# Search over biaxial strain in the (10-10) plane for a wanted volume per atom of Si7Ge3Sn4 (R3m)

The question was at which biaxial strain in the (10-10) plane the volume per atom of Si7Ge3Sn4 (R3m) reaches 24.78 Å³, within 0.04 Å³. It was answered by calculations with PET-OMAD-S in UPET. The answer has to be looked for among 0, +1, +2 and +3 %, since runs are possible at these settings only.

The first run, at 0 %, gave 24.22 Å³. The run so far gave a value that is too low, and stretching a crystal usually gives it more volume. This points towards +1 %, which was run next and gave 24.50 Å³. By a linear estimate through the last two runs, about +2.0 % would be needed. At +2 %, the nearest setting available, 24.79 Å³ was obtained. The tolerance is met by this value, so the search was concluded.